At which strain along [111] under uniaxial stress does the volume per atom of PbTe (rock salt) come to 35.869 Å³, within 0.020 Å³? We find out with PBE in CP2K 2026.2. We can run the calculation only at -1.5, -0.75, 0, +0.75 and +1.5 %.

We begin with 0 %. This gives 35.684 Å³.

Physics points the way here: stretching a crystal usually gives it more volume. With the value too low, we pick +0.75 %. The result is 35.776 Å³.

The last two runs give a linear estimate of about +1.51 %. We choose +1.5 %, the closest setting, and find 35.870 Å³.

This is close enough. We end the search here.